## WMoSeS3 (P3m1) with the biaxial strain in the (0001) plane varied to match a required band gap

For WMoSeS3 (P3m1), the question was which biaxial strain in the (0001) plane would bring the band gap to 1.32 eV, within 0.02 eV. Runs with HSEsol in VASP were made to settle it. The calculations started from structures that had been relaxed with PBE+D3(BJ). Calculations were limited to the settings -3, -1.5, 0, +1.5 and +3 %.

At +1.5 %, the first calculation gave 1.22 eV. The value was too low. Since one run could not tell us the direction, we tried +3 % next and obtained 0.97 eV. The result had moved away from the target, so 0 %, on the opposite side, was tried next, with 1.24 eV as the result. According to a straight line through the two latest points, the target lay near -0.9 %. A run at -1.5 %, as close to this as possible, gave 1.27 eV. The linear estimate from the last two runs was about -4.0 %. The closest setting available was -3 %, and it gave 1.32 eV. The result was close enough to 1.32 eV, within the tolerance, and the search stopped here.